# Finding the pressure that gives ZrHf2O6 (P-3m1) a chosen minimum direct gap

For ZrHf2O6 (P-3m1), what pressure gives a minimum direct gap of 3.70 eV within 0.01 eV? Calculations with PBEsol, done in the unnamed plane-wave code, will tell us. Only a fixed set of settings is available for the runs, namely 0, 2.5, 5 and 10 GPa.

Our first calculation is at 0 GPa. The result is 3.64 eV.

We started at the edge of the range of settings. That result was too low, which left only the settings on one side as candidates. Of these, 5 GPa came next, with a result of 3.70 eV. The value is within the tolerance, which completes the search after two runs.